This entry searches 12 indium-doped crystals for one with a substitution energy of 4.9 eV, within 0.2 eV. Each candidate is calculated in turn with PET-OMat-S in UPET. The change in volume per atom of each candidate comes from earlier calculations and is collected in the following table.

```
candidate	crystal structure	defect	change in volume (%)
Au	hcp	In-doped, cell of 36 atoms	0.6
MgGePb2N4	I-4	In-doped, cell of 32 atoms	1.8
Cu2ZnSnSe4	I-42m	In-doped, cell of 32 atoms	-0.3
ScS	rock salt	In-doped, cell of 54 atoms	1.8
Al2O3	R-3	In-doped, cell of 40 atoms	3.4
AgSnSe2	R-3m	In-doped, cell of 28 atoms	-0.4
CdSnPb4Te6	P-3m1	In-doped, cell of 36 atoms	-0.7
MgZnO2	R-3m	In-doped, −1.6% biaxial strain in the (0001) plane, cell of 28 atoms	2.7
CaSi2	R-3m	In-doped, cell of 24 atoms	3.0
Ge7Sn	P3m1	In-doped, cell of 32 atoms	-0.3
AlNiCu	I4mm	In-doped, cell of 27 atoms	2.4
AlN	wurtzite	In-doped, cell of 36 atoms	2.5
```

Earlier results for indium-doped crystals show that those with a larger change in volume per atom mostly have a higher substitution energy, which helps guide the choice.

The search starts with In-doped AlN, which gives 3.6 eV.

The value falls short, so the search turns to In-doped Al2O3, whose change in volume per atom is larger at 3.4 %. Its result is 4.8 eV.

The result falls within the tolerance, so this crystal is the answer and no more candidates need checking.